Tuning the volume per atom of MgNi3C (Pm-3m) by strain along [001] under uniaxial stress

We look for the strain along [001] under uniaxial stress that brings the volume per atom of MgNi3C (Pm-3m) to 11.02 Å³, to within 0.01 Å³, calculating with MACE-MPA-0 in MACE 0.3.16. The settings available for the runs were -1.6, -0.8, 0, +0.8 and +1.6 %, and no others.

At 0 %, the first calculation gives 11.07 Å³. The value so far is too high. Since stretching a crystal usually gives it more volume, the next setting should lie on the side that corrects this, so we try −0.8 %, which gives 11.02 Å³. That is close enough to the target of 11.02 Å³, and the search stops after two runs.